This search looks for the strain along [0001] under uniaxial stress that gives CaTiMoO6 (P312) a density of 3.99 g/cm³, within 0.01 g/cm³. All runs use PBE in CP2K 2026.2. The available settings are -2, -1, 0, +1 and +2 %, and no others can be run.

Our first run is at 0 %, with a result of 3.96 g/cm³. Running -2 % next gives 4.02 g/cm³. The choice of side comes from the fact that stretching a crystal usually lowers its density, and the value before it was too low. A linear estimate from the last two runs gives about -1.0 %. The nearest setting we can use is -1 %, and it gives 3.99 g/cm³. With that, the result is inside the tolerance and no further runs are needed.